# Target mean nearest-neighbour distance of Ga3In3Se4S2 (Cm) by varying the share of Ga replaced by Al

At which share of Ga replaced by Al does the mean nearest-neighbour distance of Ga3In3Se4S2 (Cm) reach 2.497 Å, within 0.001 Å? Calculations with PBE+D3(BJ) in VASP answer this. Runs are available only at 0, 33.3, 66.7 and 100 %.

The first run, at 0 %, gives 2.507 Å. With the first run at an extreme setting and its value too high, the search can only continue to one side. 66.7 % gives 2.494 Å.

The results at 0 % and 66.7 % enclose the target. At 33.3 %, between them, we get 2.497 Å. That is within tolerance, so no further run is needed. The search took three runs.

The table lists every run above in order.

| share replaced (%) | mean nearest-neighbour distance (Å) |
|---|---|
| 0 | 2.507 |
| 66.7 | 2.494 |
| 33.3 | 2.497 |